**The biaxial strain in the (001) plane at which Ga2InN3 (I-4m2) reaches a target volume per atom**

To find the biaxial strain in the (001) plane giving Ga2InN3 (I-4m2) a volume per atom of 12.57 Å³ (tolerance 0.02 Å³), a series of PBEsol calculations was carried out in VASP. The settings open to calculation are limited to -2, -1, 0, +1 and +2 %.

At 0 %, the first calculation gives 12.64 Å³.

At this stage the result is too high. It is known that stretching a crystal usually gives it more volume, so the search moved to -1 %, which gave 12.53 Å³.

No setting meets the tolerance. The target of 12.57 Å³ lies between the results for the neighbouring settings -1 % and 0 %, but neither is close enough. The nearer is -1 %, with 12.53 Å³, and a straight line between the two results reaches the target at about -0.6 %.